The task: find, among 10 crystals of two elements, a crystal whose minimum direct gap equals 7.81 eV to within 0.20 eV. HSE06@PBE calculations in GPAW handle one candidate at a time. The structures come from a prior relaxation with LDA. The candidates and their known mean atomic masses:

| candidate | structure | mean atomic mass (u) |
|---|---|---|
| GeS2 | I-42d | 46 |
| Si5Ge3 | Amm2 | 45 |
| Ga2S3 | Cc | 47 |
| Ta2O5 | Cm | 63 |
| SnO2 | P3_121 | 50 |
| SiO2 | Ima2 | 20 |
| GeF2 | fluorite | 37 |
| ZrO2 | fluorite | 41 |
| MgO | rock salt | 20 |
| MgF2 | Pa-3 | 21 |

To choose candidates, we use a trend from earlier results: among crystals of two elements, a higher mean atomic mass mostly comes with a smaller minimum direct gap.

1. A first calculation for Si5Ge3 yields 1.12 eV.
2. Since the value is too low, we choose SiO2, with a lower mean atomic mass of 20 u, and obtain 7.74 eV.

This meets the target 7.81 eV, so this crystal is the one we look for. The search ends after two runs.